This search looks for the strain along [11-20] under uniaxial stress at which the minimum direct gap of Sc2GaN3 (P-3m1) equals 2.843 eV, to within 0.010 eV. All runs are done with TASK in GPAW. Before these calculations, the structures had been relaxed with PBEsol. The available settings are -2.4, -1.6, -0.8 and 0 %, and no others can be run.

A first run at 0 % gives 2.867 eV.

The result of the first run, taken at an end of the available settings, is too high. This leaves the settings on one side only. With -0.8 %, the calculation gives 2.805 eV.

The target of 2.843 eV falls between two neighbouring settings, -0.8 % and 0 %. Neither result is close enough. The closer of the two is 0 %, which gives 2.867 eV. Drawing a straight line between the results, the target corresponds to about -0.31 %.